Which thickness of a film with (11-20) faces gives ZnHgSeS (R3m) a mean nearest-neighbour distance of 2.338 Å, to within 0.002 Å? This is determined by calculations with PBEsol in the unnamed code. Only the settings 4.1, 8.1, 12.2 and 16.3 Å are available for runs.

Run 1, at 8.1 Å: 2.362 Å.

Too high. To find the direction, a second run follows at 4.1 Å, giving 2.338 Å.

This matches the target within tolerance. Two runs in total.